The question is which of 10 crystals of space group P6/mmm that contain tellurium reaches a volume per atom of 26.03 Å³ within 0.90 Å³. Calculations with PBE in the unnamed plane-wave code address one candidate at a time. Candidates and their known mean atomic mass:

```
candidate  mean atomic mass (u)
Be3TeSe2                     52
Zn2BeTeS2                    55
As3Te                        88
Bi2Te                       182
TeO5                         35
HfTeSe5                     100
ZnBe2Te2O                    59
ScSbTe3                     110
NbTe                        110
Si2BiTe2                    104
```

Guide for the choice: in earlier results on crystals of space group P6/mmm that contain tellurium, those with a higher mean atomic mass mostly had a larger volume per atom. The first candidate is TeO5, with a volume per atom of 16.19 Å³. That is too low. Next comes a crystal with a higher mean atomic mass: ZnBe2Te2O, at 59 u. It gives 33.27 Å³. By a linear estimate from the last two results, the target lies at about 49 u in mean atomic mass. Next is Be3TeSe2 (52 u): 16.53 Å³. The value is too low. Zn2BeTeS2, with a higher mean atomic mass of 55 u, comes next and gives 17.62 Å³. The search ended without a match. The results so far and the search rule place the wanted mean atomic mass between 55 u and 59 u. No untried candidate falls in that range. The closest result was for ZnBe2Te2O, at 33.27 Å³.